**Finding the share of Cd replaced by Zn that gives CdO (P6_3/mmc) a target band gap**

For CdO (P6_3/mmc), the band gap should come to 2.60 eV, within 0.08 eV. Calculations with HSE06 in VASP determine the share of Cd replaced by Zn needed. Calculations are available only at the following settings: 0, 16.7, 50, 83.3 and 100 %.

The first run, at 83.3 %, gives 2.17 eV. The result falls short of the target. A second run at 50 %, needed to find the direction, yields 1.17 eV.

From the last two runs, a linear estimate gives about 98 %. The closest available setting, 100 %, yields 2.64 eV. The search is complete, since the result now meets the target of 2.60 eV within the tolerance. It used three runs.